We look for the thickness of a film with (111) faces that brings the band gap of CaF2 (fluorite) to 6.79 eV, with a tolerance of 0.01 eV, using PBEsol calculations in FLEUR. The crystal structures had been relaxed with r2SCAN before these calculations were carried out. Calculations can only be run at the following settings: 9.4, 12.6, 15.7 and 18.8 Å.

A first run at 15.7 Å yields 6.86 eV. The result is above the target. To find which way to go, we make a second run at 12.6 Å, which gives 6.84 eV. We are getting closer but have not yet reached the target. A run further on, at 9.4 Å, gives 6.80 eV. The target of 6.79 eV is met within the tolerance, and the search ends here.